Finding a crystal with a given defect formation energy among point defects in crystals that contain silicon

Among 11 point defects in crystals that contain silicon, the one with a defect formation energy of 2.87 eV is to be found, to within 0.50 eV. The candidates are calculated one at a time in VASP with PBE.

Before the search is started, the known values of outward shift of the neighbours for the candidates are listed, taken from earlier calculations.

| candidate | crystal structure | defect | mean outward shift of neighbours (Å) |
|---|---|---|---|
| HfSi2SnO8 | I-4m2 | Sn vacancy, cell of 47 atoms | 0.13 |
| W4Si7Ge | Amm2 | Si vacancy (site 1 of 5), cell of 23 atoms | −0.03 |
| Si4GeSnN8 | Pm | Si vacancy (site 4 of 4), cell of 27 atoms | 0.01 |
| K6Si2O7 | P2_1/c | K vacancy (site 2 of 3), cell of 29 atoms | 0.17 |
| ScInSi2O7 | C2 | Si vacancy, cell of 32 atoms | 0.36 |
| SiGeSn | P3m1 | Si vacancy (next to 3 Ge and 1 Sn), cell of 23 atoms | −0.01 |
| Lu2Si2O7 | C2/m | Si vacancy, cell of 32 atoms | 0.14 |
| Si3Ge4Sn | R3m | Si-on-Sn antisite, cell of 32 atoms | −0.16 |
| WMoSi4 | P2_1/m | W vacancy, cell of 23 atoms | −0.06 |
| MgAu2SiO4 | P-3m1 | Mg vacancy, cell of 31 atoms | 0.02 |
| HfSiC2 | R3m | Hf vacancy, cell of 27 atoms | 0.01 |

The choice of candidates can be guided by earlier results for point defects in crystals that contain silicon. In those, the defect formation energy was mostly higher when the outward shift of the neighbours was larger. To begin with, the defect formation energy of the Si vacancy in Lu2Si2O7 is calculated. It is 15.54 eV. The result lies above the target. For this reason the Si-on-Sn antisite in Si3Ge4Sn is taken next, as its outward shift of the neighbours is smaller (−0.16 Å). A value of −0.30 eV is obtained. From the last two results, a straight line suggests an outward shift of the neighbours of about −0.10 Å. The candidate closest to this is the W vacancy in WMoSi4, with −0.06 Å, and a value of 3.14 eV is found. The target of 2.87 eV is met by the W vacancy in WMoSi4, for which 3.14 eV is obtained. In total, three runs were needed.